## Screening films that contain copper for a given ionisation energy

Which of 9 films that contain copper has an ionisation energy of 5.70 eV, within 0.05 eV? The ionisation energy is calculated for one candidate at a time, with LDA in CP2K. Before the calculations, all structures were relaxed with PBE. The band gap of every candidate is known from earlier calculations. It is listed in the following table.

| candidate | crystal structure | film | band gap (eV) |
|---|---|---|---|
| LaInCu2O4(010) | C2/m | 9.1 Å | 1.15 |
| AlIn2Cu3O6(010) | C2/m | 14.4 Å | 0.22 |
| Cu2HgI4(101) | I-42m | 16.7 Å | 0.77 |
| AlInCu2O4(11-20) | P-3m1 | 7.8 Å | 0.21 |
| GaCuSeS(010) | Cc | 3.9 Å | 1.91 |
| Cu3AgO2(0001) | R-3m | 6.2 Å | 0.96 |
| Cu3Ag2BrCl4(11-20) | R3m | 7.9 Å | 1.17 |
| GaCuSe2(110) | I-42d | 8.0 Å | 0.92 |
| CuAsS(010) | Pnma | 5.7 Å | 0.87 |

Earlier results for films that contain copper show that those with a larger band gap mostly have a higher ionisation energy. This trend guided the choice of candidates. The search begins with Cu2HgI4(101), which gives 5.40 eV. This lies below the target. A larger band gap is needed. LaInCu2O4(010) has 1.15 eV and gives 4.41 eV. LaInCu2O4(010) does not follow the rule of thumb. Its result lies further from the target. Other factors besides the band gap play a part. The search continues. Since the value falls short of the target, the next candidate is GaCuSeS(010), whose band gap is larger at 1.91 eV. Its result is 5.80 eV. This exceeds the target. Cu3Ag2BrCl4(11-20) is chosen next, since its band gap of 1.17 eV is smaller. The result is 5.73 eV. The crystal meets the condition. The search took four runs.